This entry searches 14 crystals that contain niobium for a formation energy of -1.484 eV/atom, within 0.100 eV/atom. Each candidate is calculated in turn with PBEsol in VASP 6.6.1.

Known values of mean atomic mass for the candidates:

```json
[
  {"candidate": "NbAsO5", "structure": "P4/nmm", "mean atomic mass (u)": 35.40},
  {"candidate": "Ta3Nb5P8", "structure": "P3m1", "mean atomic mass (u)": 78.45},
  {"candidate": "Nb3Cr3Ga2", "structure": "R32", "mean atomic mass (u)": 71.77},
  {"candidate": "ZrTi2NbO8", "structure": "C2/m", "mean atomic mass (u)": 33.99},
  {"candidate": "Nb4Ge3C", "structure": "P-43m", "mean atomic mass (u)": 75.19},
  {"candidate": "NbGe2", "structure": "P6_222", "mean atomic mass (u)": 79.39},
  {"candidate": "ScNbPb4", "structure": "I422", "mean atomic mass (u)": 161.11},
  {"candidate": "Nb5Se2S2", "structure": "C2/m", "mean atomic mass (u)": 76.29},
  {"candidate": "LaNbC2", "structure": "P4/mmm", "mean atomic mass (u)": 63.96},
  {"candidate": "Nb2SnO6", "structure": "R3", "mean atomic mass (u)": 44.50},
  {"candidate": "TiTaNb2N4", "structure": "R-3m", "mean atomic mass (u)": 58.83},
  {"candidate": "KNb4O5F", "structure": "P4/mmm", "mean atomic mass (u)": 46.34},
  {"candidate": "RbKNb2O6", "structure": "Amm2", "mean atomic mass (u)": 40.64},
  {"candidate": "TiNbAl6", "structure": "Cmmm", "mean atomic mass (u)": 37.83}
]
```

Earlier results for crystals that contain niobium show that a higher mean atomic mass mostly goes with a higher formation energy. This guides the choice of candidates.

The search starts with Nb2SnO6. The result is -2.464 eV/atom.

The value falls short. Moving to a higher mean atomic mass, the next candidate is Nb3Cr3Ga2 (71.77 u). It gives -0.072 eV/atom.

A linear estimate from the last two results gives a mean atomic mass of about 55.67 u. The closest remaining candidate is TiTaNb2N4, at 58.83 u. The result is -1.372 eV/atom.

The result is above the target. The next candidate should have a lower mean atomic mass. KNb4O5F, at 46.34 u, gives -2.441 eV/atom.

This search ends with no crystal found. It used four runs. The wanted mean atomic mass is expected between 46.34 u and 58.83 u, based on the results and the search rule. The candidates not yet computed all fall outside that range. The best result is -1.372 eV/atom, obtained for TiTaNb2N4.